This search covers 13 crystals that contain magnesium. The aim is a minimum direct gap of 0.9 eV, with a tolerance of 0.1 eV, and the minimum direct gap is computed with PBEsol in Quantum ESPRESSO 7.5 for one candidate at a time. We did not relax the structures with the same method. They had been relaxed with PBE before these calculations. For each candidate we already know the mean atomic mass, as shown below.

| candidate | structure | mean atomic mass (u) |
|---|---|---|
| Mg2PCl | P3m1 | 28.76 |
| Mg4PdO6 | R-3c | 27.24 |
| Mg2ScTaO6 | Pmm2 | 37.05 |
| CaMgAsBr | Pmm2 | 54.80 |
| MgZnCdS3 | P3m1 | 49.71 |
| MgO | Pm-3n | 20.15 |
| MgF2 | rutile | 20.77 |
| Mg2As2O7 | C2/m | 28.22 |
| MgO | zinc blende | 20.15 |
| Mg3ZnO4 | P-43m | 25.29 |
| Mg3TeSeS | P3m1 | 51.92 |
| Sr2MgNb2PbO9 | P-3m1 | 49.10 |
| MgCdTeS | R3m | 74.09 |

A useful guide comes from earlier results for crystals that contain magnesium: where the mean atomic mass is higher, the minimum direct gap is mostly smaller.

For the first candidate, MgO (zinc blende), the result is 3.4 eV. That is too high, so the next candidate should have a higher mean atomic mass. We chose Sr2MgNb2PbO9, whose mean atomic mass is 49.10 u, and it gives 3.0 eV. The result is above the target, which points to a crystal with a higher mean atomic mass. Next is MgCdTeS (74.09 u), giving 0.7 eV. That is too low, so the next candidate should have a lower mean atomic mass. We chose CaMgAsBr, whose mean atomic mass is 54.80 u, and it gives 1.2 eV. The search has ended without a match. Taken together, the results so far and the rule that guided the search place the wanted crystal at mean atomic mass between 54.80 u and 74.09 u, but none of the untried candidates falls in that range. The nearest result came from MgCdTeS, at 0.7 eV.